## The pressure at which Al8TeSe3O8 (C2/m) reaches a target lattice parameter c

We look for the pressure at which the lattice parameter c of Al8TeSe3O8 (C2/m) reaches 6.452 Å within 0.006 Å, and answer this with PET-OMAD-S calculations in UPET 0.3.1. The available settings are 0, 2.5, 5 and 7.5 GPa, and no others.

The first run, at 2.5 GPa, gives 6.487 Å.

The value so far is too high. Since pressure usually shortens the lattice parameters, the next run moves to 5 GPa, which gives 6.450 Å.

The result meets the target within the tolerance, and the search stops after two runs.